Using rev-vdW-DF2 in VASP 6.6.1, we calculate the density of 10 crystals of space group P3m1 one by one until a value of 7.064 g/cm³, within 0.200 g/cm³, is found.

The table below gives the mean atomic mass of each candidate, which is known beforehand.

```
candidate    mean atomic mass (u)
Lu2Au2GeSn                  155.9
Pt2Se3S                     109.9
PtSn2Se4S2                   90.3
ScGaB2N4                     24.0
W2Te3Se                     138.2
Ge2Sb2Te5                   114.1
ZrHf2Te2Se4                 113.3
Sc2GeSb2Te7                 108.3
W3MoTe3Se5                  118.8
Si7PbC4                      37.7
```

The search is guided by a trend seen in earlier results for crystals of space group P3m1, namely that those with a higher mean atomic mass mostly also have a higher density.

The search opens with ScGaB2N4, which gives 4.336 g/cm³. This is too low, so the next candidate should have a higher mean atomic mass. We take PtSn2Se4S2, with a mean atomic mass of 90.3 u, and obtain 6.465 g/cm³. A straight line through the last two results puts the target at a mean atomic mass of about 109.0 u. Of the candidates left, Sc2GeSb2Te7 comes nearest, at 108.3 u, and it gives 5.942 g/cm³. With Sc2GeSb2Te7 the value moves away from the target, which shows that the mean atomic mass is not the only factor. We carry on with the search. To raise the value, the next candidate is W3MoTe3Se5, with a higher mean atomic mass, namely 118.8 u. Its result is 8.841 g/cm³. Drawing a straight line through the last two results, we expect the target near a mean atomic mass of 112.4 u. The closest remaining candidate is ZrHf2Te2Se4 (113.3 u), which yields 7.110 g/cm³. The value for ZrHf2Te2Se4, 7.110 g/cm³, meets the target of 7.064 g/cm³. In total, five runs were needed.